The aim is to find the biaxial strain in the (001) plane at which ZrHfO4 (P-4m2) has a minimum optical phonon frequency of 88.1 cm⁻¹, within 2.0 cm⁻¹. Each run is a PBE calculation in VASP. The available settings are -2.25, -1.5, -0.75 and 0 %, and runs at any other setting are not possible.

At 0 %, the result is 54.3 cm⁻¹. The value from the first run, taken at a range limit, is under the target. The search continues on the one open side with -1.5 %, which gives 89.0 cm⁻¹. This matches the target within tolerance. Two runs in total.